Here the volume per atom of Sr (bcc) should come out at 40.0 Å³, within 2.0 Å³. The unknown is the share of Sr replaced by Li. We search for it with PET-OMAD-S runs in UPET 0.3.1. The available settings are 0, 25, 50, 75 and 100 %. No others can be run.

We start at 25 %. The result is 44.9 Å³. The value is above the target. To find out which way to move, we add a run at 75 %. This gives 29.1 Å³. On a straight line through the last two results, the target lies at about 41 %. At 50 %, the nearest available setting, we get 36.5 Å³. Settings 25 % and 50 % sit next to each other. Their results lie either side of 40.0 Å³. Neither falls within the tolerance. The best available is 50 %, at 36.5 Å³. Drawing a line between the two results gives about 40 %.